My aim was to find a crystal among 12 crystals of space group C2/m with a Debye temperature of 258.5 K, allowing a deviation of 20.0 K. Each candidate was calculated separately with PET-MAD-S 1.6 in UPET.

Since the mean atomic mass was already available for all candidates, I collected it in this table.

```
candidate   mean atomic mass (u)
Ta2I                      162.93
Pb6Te2SeS3                139.46
HfTiMo2S8                  56.23
Pb4Te2SeS                 149.38
ScInN2                     46.95
AlIn2Sb2N                  85.69
ZrTi4N5                    35.27
SrTaNO2                    62.91
Ge6TeSe5                   79.85
Na3ClF2                    23.74
Sc2Al3InN6                 30.81
Hf4Ta3C7                   95.78
```

My choice was guided by a trend in earlier results for crystals of space group C2/m: those with a higher mean atomic mass mostly have a lower Debye temperature.

For Sc2Al3InN6, the first candidate, I got a Debye temperature of 871.0 K. Because the result was too high, I looked for a higher mean atomic mass and chose Pb4Te2SeS at 149.38 u. I got 176.2 K. Using the last two results for a linear estimate, I expected the target at a mean atomic mass of about 135.34 u. Among the remaining crystals, Pb6Te2SeS3 with 139.46 u was the nearest, and its result was 187.2 K. From a linear estimate based on the last two results, the target should lie near a mean atomic mass of 75.16 u. The closest remaining candidate was Ge6TeSe5, at 79.85 u, which gave 270.4 K. This crystal is the one I was looking for, so the search ended there.